### Search for the biaxial strain in the (001) plane that gives NbCr2MoN2 (P4mm) a target volume per atom

At which biaxial strain in the (001) plane does NbCr2MoN2 (P4mm) have a volume per atom of 10.593 Å³? A deviation of up to 0.010 Å³ is accepted. The search uses r2SCAN calculations run in VASP. Only the settings -1.5, -1, -0.5 and 0 % are available for runs.

Run 1: 0 %. Result: 10.830 Å³. The current value is too high. It is known that stretching a crystal usually gives it more volume. The next setting is chosen on that basis. The run uses -1 %. It gives 10.673 Å³. The last two results define a straight line. It meets the target near -1.51 %. The next run is at -1.5 %, the nearest available setting, and gives 10.596 Å³. The tolerance is met. The search concludes with three runs in total.